The search varies the strain along [100] under uniaxial stress until the Fermi velocity of Sc2ZnPb (P4/mmm) matches 2.999 ×10⁵ m/s within 0.007 ×10⁵ m/s, using PBEsol in GPAW. Only the settings 0, +1.5, +3 and +4.5 % are available for this search.

At 0 %, the first calculation gives 3.151 ×10⁵ m/s.

The first result, from a setting at the end of the range, lies above the target. The remaining settings all lie on one side, and the search picks +1.5 % from them. This run returns 3.138 ×10⁵ m/s.

The direction is right, the step too small. The next run, at +4.5 %, gives 3.002 ×10⁵ m/s.

This lies within the tolerance, so the search stops here.